The aim is to find the biaxial strain in the (001) plane for which PtS (P4_2/mmc) has a strain normal to the plane of -1.3 %, to within 0.1 %. Calculations with PBEsol, carried out in Quantum ESPRESSO, serve this purpose. For this purpose, computations are limited to the values -1.5, -0.75, +0.75 and +1.5 %.

The search begins at +0.75 %, where the result is -0.6 %.

It is known that a crystal that is stretched in a plane usually gets thinner across it. As the value at this stage is too high, the search proceeds to +1.5 %, which gives -1.3 %. The value falls within the accepted tolerance, which brings the search to an end after two runs.